The question is which of 12 crystals that contain vanadium has a formation energy of -0.24 eV/atom, to within 0.03 eV/atom. To answer it, we calculate the formation energy candidate by candidate, using HSE06 in the unnamed code. Before we start, it helps to look at the mean nearest-neighbour distance of each candidate. These values come from earlier calculations:

```
candidate,structure,mean nearest-neighbour distance (Å)
V6CoRh,Pm-3,2.3672
TiV2MoN4,P3m1,2.0692
NbVN2,P3m1,1.8759
V3Ni,Pm-3n,2.3746
Nb4VC2N3,P-6m2,2.1808
VWB4,Pmmm,1.9244
VPt2,Immm,2.6828
VCo,CsCl type,2.5174
VAg3Te4,P-43m,2.6376
Ta2V2CN,P3m1,2.0623
HfTaVC3,Imm2,2.1752
LaYV2O8,I-4,1.8284
```

For crystals that contain vanadium, a larger mean nearest-neighbour distance mostly goes with a higher formation energy, as earlier results show. That helps us decide which candidate to try.

First we calculate Nb4VC2N3 and get a formation energy of -0.85 eV/atom. Since the result is too low, the next candidate should have a larger mean nearest-neighbour distance. We take V3Ni (2.3746 Å) and get -0.13 eV/atom. If we draw a straight line through the last two results, the target falls at a mean nearest-neighbour distance of about 2.3450 Å. The closest remaining candidate is V6CoRh (2.3672 Å), which gives -0.24 eV/atom. This crystal matches the target of -0.24 eV/atom, so we are done after three runs.